I looked for the share of Cu replaced by Mn that brings the lattice parameter c of Cu2AgPt (Pmm2) to 5.491 Å, within 0.004 Å, using MACE-MPA-0 in MACE 0.3.16 and trying one setting after another. The settings open to us are 0, 6.25, 12.5 and 25 %, and no other values can be run.

The first run, at 25 %, gave 5.542 Å. With the first run at the very end of the range and its value too high, there was just one direction left to go. 12.5 % came next and gave 5.511 Å. A straight line through the last two runs reaches the target at about 4.4 %, and the nearest setting available is 6.25 %, which gave 5.492 Å. Since this lies within the tolerance, the search was complete after three runs.